Strain along [010] under uniaxial stress needed for a given transverse strain in Hf3SiO8 (Immm)

Calculations with PBEsol, run in Quantum ESPRESSO 7.5, were used to find the strain along [010] under uniaxial stress that brings the transverse strain of Hf3SiO8 (Immm) to 0.201 %, allowing a deviation of 0.020 %. Calculations for this entry are available only at -1.6, -0.8, +0.8 and +1.6 %.

The opening run is made at -0.8 % and comes out at 0.099 %.

The value so far is too low, and since a crystal that is stretched in one direction usually shrinks across it, the next setting to try is -1.6 %, which gives 0.203 %.

The value is close enough to the target of 0.201 %, which ends the search after two runs.